Task: find the biaxial strain in the (001) plane at which the strain normal to the plane of SnO2 (rutile) reaches -0.839 %, within 0.200 %. Calculations with RPBE in VASP answer this. Calculations can be set up at -3, -1.5, +1.5 and +3 % and at no other settings.

A first calculation at -1.5 % yields 1.064 %. A crystal that is stretched in a plane usually gets thinner across it. As the value is too high, +3 % is the next setting to try. It gives -1.746 %. From a straight line through the last two points, the target lies near +1.5 %. At +1.5 %, the nearest setting, the result is -0.933 %. That meets the target within the tolerance. The search stops here after three runs.